# Searching crystals of space group Pm for a target band gap

We search 14 crystals of space group Pm for a band gap of 3.32 eV, with a tolerance of 0.10 eV. Candidates are calculated one by one using PBE in SIESTA. All structures had been relaxed beforehand with PBEsol.

Below, the candidates are listed with their known mean atomic mass.

\begin{tabular}{lr}
\hline
candidate & mean atomic mass (u) \\
\hline
WSiO5 & 41.70 \\
AlGa3O6 & 33.21 \\
Al5CoNi2CuIr & 56.70 \\
Sc3AlO6 & 25.78 \\
ZrWO5 & 50.72 \\
Sc4AlGaIn4N10 & 43.79 \\
CoNiPt2Si4 & 77.52 \\
K2H2SO & 21.38 \\
AlGa3As2N2 & 51.75 \\
Nb3NiSi4 & 56.22 \\
CaZrTiPbO6 & 48.24 \\
HfSi4CN8 & 29.64 \\
Ti2NiPtSi4 & 57.73 \\
Y2Sc4GaInN8 & 40.89 \\
\hline
\end{tabular}

Earlier results for crystals of space group Pm show that those with a higher mean atomic mass mostly have a smaller band gap. This guides the choice of the next candidate. The search begins with Nb3NiSi4, which gives 0.00 eV. The result falls short of the target. We pick a crystal with a lower mean atomic mass, K2H2SO at 21.38 u, and obtain 3.27 eV. The search ends with this crystal, which meets the target after two runs.